We want the biaxial strain in the (110) plane at which KLaSn2O6 (P4/mmm) has a density of 6.24 g/cm³, to within 0.01 g/cm³. The runs use r2SCAN+rVV10 in the unnamed plane-wave code. The available settings are -1, 0, +1 and +2 %. There are no runs at any other setting.

First run, at 0 %: 6.40 g/cm³. We know that stretching a crystal usually lowers its density. With the current value too high, that points to +1 %, and the run there gives 6.32 g/cm³. On a straight line through the last two results, the target sits at about +2.0 %. At +2 %, the nearest setting, we get 6.24 g/cm³. That meets the target of 6.24 g/cm³ within the tolerance, which ends the search.